Which pressure brings the mean nearest-neighbour distance of NbRu3 (Cu3Au type) to 2.7044 Å, within 0.0010 Å, can be answered with r2SCAN+rVV10 calculations in VASP, and that is what was done here. Keep in mind that the available settings are limited to 0, 2.5, 5, 7.5 and 10 GPa.

Starting at 0 GPa, the calculation yields 2.7337 Å. The value so far is too high, and since pressure usually brings the atoms closer together, the next setting to try is 2.5 GPa, which gives 2.7262 Å. A straight line through the last two runs reaches the target at about 9.8 GPa. The nearest available setting is 10 GPa, which gives 2.7051 Å. That falls within the tolerance, so no further runs are needed.